### Volume per atom of Li2ZrNiO4 (C2/m) as a function of strain along [010] under uniaxial stress

At what strain along [010] under uniaxial stress does the volume per atom of Li2ZrNiO4 (C2/m) reach 10.172 Å³, within 0.009 Å³? Calculations with MACE-MPA-0 in MACE answer this. The choice of settings is fixed. Calculations can be done at -2.4, -1.6, -0.8 and 0 %, and at no other values.

The first run, at -1.6 %, gives 10.200 Å³.

Our value is too high. Because stretching a crystal usually gives it more volume, the search moves toward -2.4 %. That run gives 10.157 Å³. Between -2.4 % and -1.6 % lies the target, 10.172 Å³. These two settings are neighbours. Yet neither result is within the tolerance. The nearer one is -2.4 %, giving 10.157 Å³. Drawing a straight line between them, the target is reached at about -2.12 %.